## Solution sheet: biaxial strain in the (11-20) plane and the density of MoN (NiAs type)

At which biaxial strain in the (11-20) plane does the density of MoN (NiAs type) reach 9.14 g/cm³, within 0.01 g/cm³? Calculations with WC in SIESTA 5.4.2 answer this. The available settings are 0, +0.75, +1.5 and +2.25 %, and no others.

Start at 0 %. The result is 9.23 g/cm³. The current value is too high. Physics tells us that stretching a crystal usually lowers its density. This points to +1.5 %, which gives 9.06 g/cm³.

Draw a straight line through the last two results. It meets the target near +0.79 %. So the next run is at +0.75 %, which gives 9.14 g/cm³. This meets the target 9.14 g/cm³. No further runs are needed.

The runs are collected in the following table, in the order they were made.

| strain (%) | density (g/cm³) |
|---|---|
| 0 | 9.23 |
| 1.5 | 9.06 |
| 0.75 | 9.14 |